The target is a lattice parameter b of 8.3543 Å for Al4CuRh (Cmmm), with a tolerance of 0.0200 Å. The pressure is varied, and each setting is calculated with r2SCAN in VASP. Only the values 0, 5, 10 and 15 GPa can be sampled in the calculations.

The first run, at 0 GPa, gives 8.4832 Å. The last value was too high. It is known that pressure usually shortens the lattice parameters. This points to 5 GPa as the next setting. The run gave 8.3525 Å. This value is close enough to the target. The search is complete after two runs.